Setting the volume per atom of InBAsP (Pmn2_1) through control of biaxial strain in the (001) plane

For InBAsP (Pmn2_1), the biaxial strain in the (001) plane is sought at which the volume per atom comes to 17.94 Å³, with a tolerance of 0.02 Å³. Each run uses PET-OMAD-S+D3(BJ) as implemented in UPET 0.3.1. The available runs are restricted to the settings -2.4, -1.6, -0.8 and 0 %.

The search starts at 0 %, where the result is 18.09 Å³. It is known that stretching a crystal usually gives it more volume. With the present value too high, the appropriate next setting is -0.8 %, and it gives 17.93 Å³. With this result the target of 17.94 Å³ is met within the tolerance, and the search ends.